**The volume per atom of crystals that contain fluorine and the search for a match**

Which of 8 crystals that contain fluorine has a volume per atom of 13.43 Å³, within 0.40 Å³? We calculate the volume per atom for one candidate at a time, with PBEsol in Quantum ESPRESSO. One property is known from the start: the mean atomic mass. The table lists it for every candidate.

| candidate | mean atomic mass (u) |
|---|---|
| LiIn4F5 (R-3m) | 56 |
| CsTiTlF6 (P3m1) | 55 |
| CsZnF3 (cubic perovskite) | 51 |
| Na2YSe2F (Cmmm) | 52 |
| K2IF (P4/mmm) | 56 |
| Hg3NF3 (Pm-3m) | 96 |
| Li2HF (C2/m) | 8 |
| InH2F (P4/mmm) | 34 |

For crystals that contain fluorine, earlier results point one way. When the mean atomic mass is higher, the volume per atom is mostly larger too. That helps decide which candidate to try.

First up is Na2YSe2F, with a volume per atom of 23.61 Å³. Too high. Li2HF has a lower mean atomic mass, namely 8 u, so it comes next. It gives 8.06 Å³. To bring the value up, we need a higher mean atomic mass. InH2F has 34 u and gives 15.24 Å³. The search has not found the crystal it was after. Its mean atomic mass should be between 8 u and 34 u, judging by the results so far and by the rule that steered the search. None of the candidates not yet tried lies there. The nearest result was for InH2F, at 15.24 Å³.